Selection of a crystal with a required minimum direct gap from sheets that contain tellurium

This entry records the search for a crystal, among 12 sheets that contain tellurium, with a minimum direct gap of 1.46 eV, within 0.04 eV. The minimum direct gap is calculated with r2SCAN+D3(BJ) in VASP, one candidate at a time.

Previous calculations give the following values of the mean nearest-neighbour distance for the candidates.

```
candidate	form	mean nearest-neighbour distance (Å)
Bi2Sb2Te5Se	3 layers	3.0204
Ga4TeSeS2	2 layers	2.4234
Al8Te2Se3S3	single layer	2.4234
Bi2Te3	3 layers	3.0975
WMoTe4	single layer	2.7215
HgPbTe2	parallel, Te over a hollow	2.8896
GaTeCl	2 layers	2.3301
BiSbTe2S	single layer	2.9247
HfTeSe	single layer	2.7376
GaInTe2	parallel, Te over a hollow	2.6840
Sb6Te7Se2	single layer	2.9150
Bi3SbTe6	2 layers	3.0576
```

Earlier results for sheets that contain tellurium show that those with a larger mean nearest-neighbour distance mostly have a smaller minimum direct gap. This trend guides the choice of the next candidate. The search begins with HfTeSe, for which the calculated minimum direct gap is 0.99 eV. Too low. The search turns to Ga4TeSeS2, whose mean nearest-neighbour distance of 2.4234 Å is smaller, and finds 1.46 eV. The result is within the tolerance, and the search ends with this crystal.